Question: at which pressure does the Poisson's ratio of HfO2 (P4_2/nmc) reach 0.3146, within 0.0006? Calculations with PET-OMAD-S in UPET answer it. We can run at 0, 2.5, 5 and 7.5 GPa only.

First run at 0 GPa: 0.3233. Because the first run already sits at the end of the available range and its result is too high, the search continues on the one remaining side with 5 GPa, which yields 0.3113. A straight line through the last two runs reaches the target at about 3.6 GPa. The nearest available setting, 2.5 GPa, gives 0.3144. The target, 0.3146, is reached within tolerance, so the search ends here after three runs.

For reference, here are all runs described above, in the order they were made:

| pressure (GPa) | Poisson's ratio |
|---|---|
| 0 | 0.3233 |
| 5 | 0.3113 |
| 2.5 | 0.3144 |